This section describes a search for the biaxial strain in the (001) plane that brings the volume per atom of MoSi2 (I4/mmm) to 13.854 Å³, within a tolerance of 0.050 Å³. All runs used PBE in SIESTA. The setting can take only the values -2, -1, 0, +1 and +2 %, and no other values were available for the calculations.

A first run at 0 % gives 13.653 Å³. At this point the value is too low. It is known that stretching a crystal usually gives it more volume. Following this, we chose +1 %, which gives 13.878 Å³. The run at +1 % gives 13.878 Å³, which is close enough to 13.854 Å³. This took two runs in all.